**Setting the share of Pb replaced by Cd to reach a wanted density for Pb2SeS (P4/mmm)**

The task: find the share of Pb replaced by Cd at which Pb2SeS (P4/mmm) has a density of 6.47 g/cm³, give or take 0.07 g/cm³. Each trial is an r2SCAN calculation run in GPAW 26.7.0. The available settings are limited to 0, 25, 50, 75 and 100 %.

Run one is at 75 % and yields 6.87 g/cm³. Since the result is too high and one point says nothing about the trend, we also try 25 %. This gives 7.50 g/cm³. That moved us away from the target. We turn around and run 100 %, which gives 6.46 g/cm³. That is close enough to the target of 6.47 g/cm³, and we can stop.